Adjustment of biaxial strain in the (0001) plane to reach a specified in-plane stress for BN (P6_3/mmc)

This search addresses the biaxial strain in the (0001) plane at which BN (P6_3/mmc) attains an in-plane stress of 25.89 GPa (tolerance 3.00 GPa), using VASP 6.6.1 at the rev-vdW-DF2 level. The search was confined to the discrete settings -3, -1.5, +1.5 and +3 %.

A value of 15.06 GPa results from the initial calculation at +1.5 %.

The value obtained so far was too low. Since more stretching needs more tensile stress, the search was moved to +3 %, where 27.96 GPa was obtained.

The tolerance is therefore satisfied, and the search was completed after two runs.

By interpolating between the calculated points, a value of precisely 25.89 GPa is expected near +2.76 %.